This search aims to identify, among 16 crystals that contain manganese, one whose mean nearest-neighbour distance equals 2.6345 Å within 0.0300 Å. The mean nearest-neighbour distance of each candidate is computed individually with PBEsol in GPAW. The mean atomic mass is already known for each candidate and is listed in the following table.

```
candidate,mean atomic mass (u)
MnFe3CoPd3 (P-4m2),75
LaMnSi (P4/nmm),74
MnAlAgPt (F-43m),96
MnNF (Pmn2_1),29
Mn2TeS (R-3m),67
RbMnSb (P4/nmm),87
Mn3Fe3Pb2 (P-6m2),93
MnCo (Cmmm),57
MnF2 (rutile),31
Mn2AsP (Pmc2_1),54
MnZn3 (Cu3Au type),63
MnCoGe (P6_3/mmc),62
MnAlIn2O6 (P-3m1),41
Sr2TiMnO6 (Fm-3m),37
MgMnO2 (R-3m),28
Mn2TeSe (P-6m2),79
```

Among crystals that contain manganese, earlier results indicate that a higher mean atomic mass mostly goes with a larger mean nearest-neighbour distance. The search uses this as a guide. The search starts with MnF2, for which the calculation gives 2.0928 Å. Because the result lies below the target, the choice falls on a crystal with a higher mean atomic mass, namely Mn2TeS (67 u). The calculated value is 2.5306 Å. A linear estimate through the last two points indicates a mean atomic mass of about 76 u for the target. The remaining candidate nearest to this is MnFe3CoPd3, at 75 u, which gives 2.5703 Å. Joining the last two results by a straight line places the target near a mean atomic mass of 88 u. Among the candidates left, RbMnSb (87 u) is the closest, and its calculation yields 3.0057 Å. From the last two results, a straight line gives a mean atomic mass of about 77 u as the estimate for the target. The candidate closest to it among those remaining is Mn2TeSe (79 u), for which the calculation gives 2.6564 Å. The crystal thus meets the target of 2.6345 Å, and the search concludes.